# Looking for a target longitudinal speed of sound among crystals of 5 elements

The question here is which of 13 crystals of 5 elements has a longitudinal speed of sound of 3.64 km/s, within 0.05 km/s. We calculate the longitudinal speed of sound for one candidate at a time with Stillinger-Weber in LAMMPS 22 Jul 2025.

The table below lists the volume per atom for each candidate, as found in earlier calculations.

```
candidate       structure  volume per atom (Å³)
Zn3CdTe2SeS          Pmm2                  26.1
Zn2CdHg3Te3S3          Cm                  27.4
Zn2Cd2Te2SeS         Amm2                  27.2
ZnHg3Te2SeS            Cm                  28.4
Zn4Cd2TeSe2S3          Cm                  23.8
Zn2Cd2TeSe2S         P3m1                  25.8
Zn2CdHgTe2Se2          Pm                  28.1
Zn5CdTe2Se3S           Cm                  25.0
Zn3Hg3Te2Se3S        P31m                  26.7
Cd3HgTeSeS2          Amm2                  27.7
ZnCd2Hg3Te3Se3         Cm                  29.8
ZnCd3TeSe2S            Pm                  27.1
Zn2Hg2TeSe2S         P3m1                  25.8
```

For crystals of 5 elements, earlier results suggest that the volume per atom and the longitudinal speed of sound tend to move in opposite directions: a larger volume per atom mostly means a lower longitudinal speed of sound. That guides which candidate to try. Our first calculation is for Zn2Hg2TeSe2S. The result is 3.82 km/s. That is too high. The next candidate, Zn3CdTe2SeS, has a larger volume per atom (26.1 Å³) and gives 4.49 km/s. The result for Zn3CdTe2SeS moved away from the target, against the rule of thumb, so the volume per atom is not all that counts here. We carry on with the search. To bring the value down, we choose a crystal with a larger volume per atom, namely ZnHg3Te2SeS (28.4 Å³). The result is 3.23 km/s. A linear estimate from the last two results points to a volume per atom of roughly 27.7 Å³. The closest remaining candidate is Cd3HgTeSeS2, at 27.7 Å³, which gives 3.87 km/s. Drawing a straight line through the last two points, the target should be near a volume per atom of 28.0 Å³. We take Zn2CdHgTe2Se2 (28.1 Å³), the nearest one left, and get 3.67 km/s. This crystal meets the target of 3.64 km/s within the tolerance, and the search ends.